The question is at which strain along [001] under uniaxial stress the density of ZrHf3S8 (C2/m) comes to 5.651 g/cm³, within 0.005 g/cm³. It was answered by calculations with rev-vdW-DF2 using CP2K. No settings other than 0, +1, +2 and +3 % can be used in the calculations.

The first run, at +1 %, gave 5.614 g/cm³. The result up to this point was too low. This, together with the fact that stretching a crystal usually lowers its density, led to 0 % being calculated next, and 5.649 g/cm³ was obtained. This result is within the tolerance, so the search was concluded.